We want the thickness of a film with (010) faces at which ZnSiN2 (Pna2_1) has a band gap of 2.56 eV, with a tolerance of 0.01 eV. Each run is a PBEsol calculation in Quantum ESPRESSO. Only the following settings can be used in a run: 6.2, 9.4, 12.5 and 15.6 Å.

Starting at 9.4 Å, the calculation gives 2.52 eV. The value is below the target. With only one run we cannot tell which way to move, so we try 12.5 Å. The result is 2.56 eV. This result is within the tolerance, and the search ends after two runs.